**Density of AlInBiAs (R3m) as a function of share of As replaced by P**

The question addressed is at which share of As replaced by P the density of AlInBiAs (R3m) comes to 5.44 g/cm³, within 0.02 g/cm³. It is answered with PBE calculations in GPAW 26.7.0. The available settings are limited to 0, 33.3, 66.7 and 100 %.

The initial calculation is performed at 0 % and yields 5.66 g/cm³. 66.7 % was chosen next and gave 5.48 g/cm³. It was selected because the first run, made at an extreme setting, gave a value that was too high, which leaves only the settings on one side. The change was in the right direction but too small. A further step to 100 % is made and gives 5.37 g/cm³. 5.44 g/cm³ is bracketed by the results for 66.7 % and 100 %, two neighbouring settings, but neither result is within the tolerance, so no setting is found. The nearest result, 5.48 g/cm³, was obtained for 66.7 %. Interpolation along a straight line between the two gives about 79 %.

All runs are reported below in the sequence in which they were performed.

| share replaced (%) | density (g/cm³) |
|---|---|
| 0 | 5.66 |
| 66.7 | 5.48 |
| 100 | 5.37 |